**GaP (zinc blende): finding the right biaxial strain in the (001) plane for a target isotopically pure lattice thermal conductivity at 300 K**

What biaxial strain in the (001) plane puts the isotopically pure lattice thermal conductivity at 300 K of GaP (zinc blende) at 123.8 W/(m K)? Within 0.6 W/(m K) is good enough. We try settings one by one with PBEsol in VASP. We can't pick any setting we like. We can run at -2.25, -1.5, -0.75 and 0 %, and only there.

First run: 0 %. Result: 117.1 W/(m K). Too low at the extreme setting. So we can drop that end and look only the other way. -1.5 % is next. The result is 127.2 W/(m K). A linear estimate from the last two runs says about -1.00 %. Closest available is -0.75 %. It gives 123.8 W/(m K). Close enough to 123.8 W/(m K). We can stop.